The in-plane stress of InAg2Sn (P3m1) depends on the biaxial strain in the (0001) plane, and PBEsol runs in the unnamed plane-wave code are used to find where it reaches 1.645 GPa, within 0.200 GPa. The workflow accepts -2, -1, +1 and +2 % as settings and no others.

A first calculation at +1 % gives 0.813 GPa.
The result is too low, and because more stretching needs more tensile stress, the search moves to +2 %. This run gives 1.586 GPa.
With this result inside the tolerance, the workflow finishes after two runs.